The aim is to find the pressure for which KLaHf2O6 (Fm-3m) has a change in volume per atom of -4.736 %, with a tolerance of 0.200 %. Each run is a calculation with MACE-MPA-0 in MACE. Results can be looked up for the settings 3, 6, 9 and 12 GPa, but not for any intermediate setting.

The first run, at 3 GPa, gives -1.733 %. The first run was made at an extreme setting, and the result was above the target. Only one side of the range is left to try. With 6 GPa the value is -3.329 %. From a linear estimate based on the last two runs, the target should lie at about 8.6 GPa. Running at 9 GPa, the closest available setting, gives -4.806 %. The result lies within the tolerance, and no further runs are needed.